Biaxial strain in the (111) plane as a means of setting the density of AlAs (zinc blende)

The question addressed here is what biaxial strain in the (111) plane gives AlAs (zinc blende) a density of 3.644 g/cm³, allowing a deviation of 0.007 g/cm³. It is answered by calculations with PET-MAD-S 1.6 in UPET 0.3.1. The setting may take the values -0.8, 0, +0.8 and +1.6 % and no others.

The search begins at 0 %, where the result is 3.691 g/cm³. The result up to this point is too high. Given that stretching a crystal usually lowers its density, the setting +1.6 % is taken next, and it gives 3.601 g/cm³. According to a straight line through the last two values, the target should be met at roughly +0.84 %. The run at +0.8 %, the nearest setting available, gives 3.645 g/cm³. This result is close enough to the target, within the stated tolerance, and the search ends at this point.